Among 13 films with (0001) faces, which one has a surface energy of 0.519 J/m², within 0.060 J/m²? We calculate the surface energy one candidate at a time with LDA in VASP.

Here is the mean nearest-neighbour distance for each candidate, taken from earlier calculations:

\begin{tabular}{lrrr}
\hline
candidate & crystal structure & film & mean nearest-neighbour distance (Å) \\
\hline
AlCoW(0001) & P3\_112 & 10.7 Å & 2.4836 \\
Ni3Sn(0001) & P6\_3/mmc & 8.4 Å & 2.4855 \\
Mn3Ga(0001) & P6\_3/mmc & 8.1 Å & 2.3539 \\
Al2O3(0001) & R-3c & 6.5 Å & 1.7711 \\
Te(0001) & P3\_121 & 15.9 Å & 2.8433 \\
GaInO3(0001) & R-3 & 4.7 Å & 1.9747 \\
In3Ni2(0001) & P-3m1 & 5.2 Å & 2.6253 \\
Ti3Pb(0001) & P6\_3/mmc & 4.7 Å & 2.7026 \\
Pb(0001) & hcp & 14.6 Å & 3.3961 \\
Ag(0001) & P6\_3/mmc & 16.3 Å & 2.8226 \\
Bi(0001) & R-3m & 15.3 Å & 3.0522 \\
TaSi(0001) & P6\_3/mmc & 14.8 Å & 2.4434 \\
GaP(0001) & R-3m & 6.3 Å & 2.2285 \\
\hline
\end{tabular}

We lean on earlier results for films with (0001) faces here, which show that those with a larger mean nearest-neighbour distance mostly have a lower surface energy.

Beginning with Al2O3(0001), we get a surface energy of 1.990 J/m². The result is too high, so a crystal with a larger mean nearest-neighbour distance comes next: Te(0001), with a mean nearest-neighbour distance of 2.8433 Å. It gives 0.558 J/m². So the search stops here, since this crystal is the one we were after, found after two runs.